Calculations with GFN1-xTB in tblite 0.8.0 determine at which biaxial strain in the (11-20) plane the density of Sn (P6_3/mmc) reaches 5.62 g/cm³ within 0.01 g/cm³. The accessible settings are limited to -0.8, 0, +0.8 and +1.6 %.

The calculation at 0 % comes first and gives 5.72 g/cm³. +1.6 % is chosen next because the value is too high and stretching a crystal usually lowers its density. It gives 5.63 g/cm³. This is within tolerance of the target, and the search ends.